Sought among 11 crystals of four elements: a band gap of 4.43 eV, within 0.20 eV. Candidates are calculated one at a time with r2SCAN in the unnamed plane-wave code. Candidates and their known mean atomic mass:

| candidate | structure | mean atomic mass (u) |
|---|---|---|
| AlGa3Bi2As2 | Cmm2 | 100.49 |
| Sc4Ga2Ge3O15 | Cc | 32.38 |
| AlGa2BP4 | Pm | 37.64 |
| InNiAu2Sn2 | Immm | 134.15 |
| LiHf2BiO6 | P4/mmm | 66.89 |
| GaInBiAs | R3m | 117.11 |
| Ba3Zr2HfO9 | P-3m1 | 61.13 |
| Sr3HfTi2O9 | P4/mmm | 45.41 |
| Hf2TiNbC4 | C2/m | 68.22 |
| LiIn2CuS4 | I-4 | 53.55 |
| MnGaNiRh | Pmmm | 71.57 |

For crystals of four elements, earlier results link a higher mean atomic mass mostly to a smaller band gap. The choice of candidates follows this.

The first candidate, Sr3HfTi2O9, gives 2.24 eV. Since the result falls short, the next pick has a lower mean atomic mass: Sc4Ga2Ge3O15 at 32.38 u, yielding 4.36 eV. Match found after two runs: this crystal meets 4.43 eV within tolerance.